The thickness of a film with (001) faces at which the mean nearest-neighbour distance of PdSi (Pnma) reaches 2.432 Å, within 0.001 Å, was determined by calculations with PET-MAD-S 1.6 in UPET 0.3.1. Runs can only be carried out at the following settings: 6.2, 9.3, 12.3 and 15.4 Å.

A first run was made at 6.2 Å and gave 2.412 Å.

Since the first run already used an extreme setting and its value came out too low, the search could only continue in one direction. The next run was made at 12.3 Å, which gave 2.432 Å. The tolerance is met by this value, so the search was concluded.